Which of 10 crystals of three elements has a formation energy of -1.8737 eV/atom, to within 0.0700 eV/atom? To answer this, candidates are calculated one after another with PBEsol, using SIESTA 5.4.2. The mean atomic mass of each candidate is already known and is listed in the following table.

```
candidate          mean atomic mass (u)
In5As2P3 (R3m)                    81.69
ZrTaN2 (P4/mmm)                   75.05
Sc3CoC4 (Immm)                    30.23
Sc3Al2N5 (I4/mmm)                 25.89
Al5NiCu (R3m)                     36.74
TiNbN2 (I4_1/amd)                 42.20
Zr3Sn3N8 (R-3m)                   52.99
AlGaO3 (R3m)                      28.94
LiMn2O4 (Imma)                    25.83
GaIn3Se4 (I-42m)                  91.26
```

Within crystals of three elements, earlier results suggest that the formation energy is mostly higher where the mean atomic mass is higher. The candidates are chosen with this in mind. The first candidate is GaIn3Se4, whose formation energy comes out as -0.4844 eV/atom. The result lies above the target. Accordingly, Zr3Sn3N8 was selected, whose mean atomic mass of 52.99 u is lower. Its calculation yielded -0.8613 eV/atom. Since the value exceeds the target, the next candidate was chosen with a lower mean atomic mass. This is LiMn2O4, at 25.83 u, and the result was -1.8885 eV/atom. The result matches the target of -1.8737 eV/atom, so this is the crystal that was looked for.